Calculations with LDA in GPAW were used to find the biaxial strain in the (010) plane at which K4BrCl3 (Pmmm) attains a strain normal to the plane of −0.92 %, within 0.20 %. The settings available for the runs are limited to -2.4, -1.2, +1.2 and +2.4 %.

A first run was made at −2.4 % and gave 1.86 %. Because a crystal that is stretched in a plane usually gets thinner across it, a value that is too high indicates on which side the next setting should lie. Accordingly, +1.2 % was tried, with a result of −0.94 %. With this, the target was reached to within the tolerance after two runs in total.